The aim is a crystal among 11 crystals of two elements whose Fermi velocity is 3.99 ×10⁵ m/s, within 0.20 ×10⁵ m/s. The Fermi velocity is obtained with PBEsol in GPAW for one candidate after another. Geometries were taken from a prior relaxation with rev-vdW-DF2. Known values of the mean atomic mass for all candidates are given below.

| candidate | mean atomic mass (u) |
|---|---|
| FeTe (P4/nmm) | 91.7 |
| FeI2 (P-3m1) | 103.2 |
| TiSe2 (CdI2 type) | 68.6 |
| FeCl2 (P-3m1) | 42.2 |
| PdPb2 (I4/mmm) | 173.6 |
| PdSn2 (I4/mmm) | 114.6 |
| NiTe2 (CdI2 type) | 104.6 |
| PdSe2 (CdI2 type) | 88.1 |
| Ti2Pd (I4/mmm) | 67.4 |
| FeCl2 (CdI2 type) | 42.2 |
| FeCl2 (R-3m) | 42.2 |

Earlier data on crystals of two elements show that the Fermi velocity is mostly higher where the mean atomic mass is higher. This holds for crystals of two elements and directs the search. A first calculation for FeCl2 (CdI2 type) yields 1.58 ×10⁵ m/s. With the value too low, the next candidate is PdSe2, with a higher mean atomic mass (88.1 u). It yields 5.23 ×10⁵ m/s. The last two results, joined by a straight line, point to a mean atomic mass of about 72.5 u. TiSe2, at 68.6 u, is the closest left and gives 3.95 ×10⁵ m/s. This crystal satisfies the target, and no further candidates are needed.